# Candidate selection for a required net spin moment per atom among crystals that contain gadolinium

Which of 13 crystals that contain gadolinium has a net spin moment per atom of 2.0 μB, within 0.1 μB? Candidates are calculated one by one, using PBEsol in VASP.

The mean nearest-neighbour distance of each candidate is known from earlier calculations and is listed below.

| candidate | mean nearest-neighbour distance (Å) |
|---|---|
| GdYH2O4 (Pm) | 1.6214 |
| GdScO3 (Pnma) | 2.1188 |
| Gd2MoSiO8 (I-4) | 1.8270 |
| GdY2N3 (P-3m1) | 2.4362 |
| GdYSb2 (R-3m) | 3.0698 |
| Gd2CuO4 (I4/mmm) | 2.1183 |
| GdNi2Si3 (P6/mmm) | 2.4758 |
| GdS (zinc blende) | 2.6625 |
| GdRu2Si2 (I4/mmm) | 2.5210 |
| GdLuTe2 (R-3m) | 3.0029 |
| Ca3Gd2Mg3 (R-3m) | 3.2466 |
| GdYO3 (P3m1) | 2.2779 |
| GdB3O6 (C2/c) | 1.4697 |

The selection draws on earlier results for crystals that contain gadolinium, in which a larger mean nearest-neighbour distance has mostly been accompanied by a larger net spin moment per atom. First candidate: GdYSb2, giving a net spin moment per atom of 1.7 μB. Next comes Ca3Gd2Mg3, chosen for its larger mean nearest-neighbour distance of 3.2466 Å because the last result was too low, and it yields 2.0 μB. The result lies within tolerance of the target of 2.0 μB, so the search closes with this crystal.